### Screening crystals that contain zinc for a specified Debye temperature

The Debye temperature of 11 crystals that contain zinc is calculated one candidate at a time, with LDA in VASP, until one reaches 162.07 K within 10.00 K. The candidates and their known mean atomic mass are as follows.

| candidate | mean atomic mass (u) |
|---|---|
| ZnHg2Te3 (Imm2) | 141.6 |
| ZnS (zinc blende) | 48.7 |
| Mg4ZnO5 (Immm) | 24.3 |
| KZnF3 (cubic perovskite) | 32.3 |
| Zn3CdTe4 (P-43m) | 102.4 |
| Zn4Te3Se (P-43m) | 90.4 |
| MgZnSn2O6 (R3) | 42.3 |
| Ca2ZnO3 (P-3m1) | 32.3 |
| ZnCdTe2 (P-4m2) | 108.2 |
| ZnHg3Te4 (P-4m2) | 147.2 |
| ZnPt3 (Cu3Au type) | 162.7 |

The choice is guided by earlier results for crystals that contain zinc: a higher mean atomic mass usually comes with a lower Debye temperature.

1. The first candidate is MgZnSn2O6, with a Debye temperature of 495.61 K.
2. The value lies above the target, so ZnHg2Te3 is chosen for its higher mean atomic mass, 141.6 u. It yields 163.31 K.

After two runs, ZnHg2Te3 meets the target with 163.31 K.